The defect formation energy is to be 0.79 eV, within 0.10 eV, for one of 11 copper vacancies. Candidates are calculated singly with PBE, using the unnamed plane-wave code. The following table lists the outward shift of the neighbours for each candidate, taken from earlier calculations.

\begin{tabular}{lrrr}
\hline
candidate & crystal structure & defect & mean outward shift of neighbours (Å) \\
\hline
AlCu3 & Fm-3m & Cu vacancy (next to 4 Al and 4 Cu), cell of 31 atoms & -0.1 \\
Cu2GeSe3 & Cc & Cu vacancy (site 1 of 2), cell of 35 atoms & -0.1 \\
Cu2H & R-3m & Cu vacancy, cell of 35 atoms & 0.0 \\
La2CuO4 & Cmce & Cu vacancy, cell of 27 atoms & 0.1 \\
Al4CuIr & R-3m & Cu vacancy, cell of 23 atoms & 0.0 \\
AlCu & P4/mmm & Cu vacancy, cell of 31 atoms & 0.0 \\
Cu2HgSnSe4 & I-42m & Cu vacancy, cell of 31 atoms & -0.1 \\
Ba2YCu3O8 & P4/mmm & Cu vacancy (6-fold site), cell of 27 atoms & 0.2 \\
SrCu4As2 & R-3m & Cu vacancy (next to 4 As and 6 Cu), cell of 27 atoms & -0.1 \\
Ba2NaCu2AgO4 & P-1 & Cu vacancy (8-fold site), cell of 29 atoms & 0.2 \\
Na6CuAuO4 & Cmmm & Cu vacancy, cell of 47 atoms & 0.2 \\
\hline
\end{tabular}

Earlier results for copper vacancies show that those with a larger outward shift of the neighbours mostly have a higher defect formation energy. This guides the choice. The first candidate is the Cu vacancy in Cu2H. Its defect formation energy comes out at 0.55 eV. Below target, so the next candidate has a larger outward shift of the neighbours. This is the Cu vacancy in La2CuO4, at 0.1 Å, giving 0.74 eV. The result agrees with the target of 0.79 eV within the tolerance, so this is the crystal sought.